Searching crystals that contain lead for a wanted formation energy

Which of 11 crystals that contain lead has a formation energy of -1.384 eV/atom, within 0.050 eV/atom? To find out, we run PET-OMat-S calculations in UPET, one candidate per run.

From earlier calculations we already know the mean nearest-neighbour distance of each candidate:

```
candidate     structure  mean nearest-neighbour distance (Å)
PbSnS2             R-3m                               2.9465
MgZnCdPbTe4          Cm                               2.7938
ScNbPb4            I422                               3.0359
Na2Au2GePb           Cm                               2.8066
Cs2SnPbI3Cl3       Pmmm                               3.1702
Mg2PbSe3          P-3m1                               2.8281
Si5Pb              P3m1                               2.4094
Ru4SiPb3             R3                               2.5262
Rh4PbAs            R-3m                               2.4860
GePbSeS            Pmm2                               2.7424
GePbI4             C2/m                               3.1635
```

So for crystals that contain lead, earlier results say the mean nearest-neighbour distance and the formation energy mostly move in opposite directions. A larger mean nearest-neighbour distance tends to mean a lower formation energy, and we pick on that basis.

1. We start with GePbI4, whose formation energy comes out as -0.429 eV/atom.
2. The result exceeds the target, and the search turns to a larger mean nearest-neighbour distance. The choice is Cs2SnPbI3Cl3, at 3.1702 Å, which yields -1.351 eV/atom.

So this is the crystal we were looking for.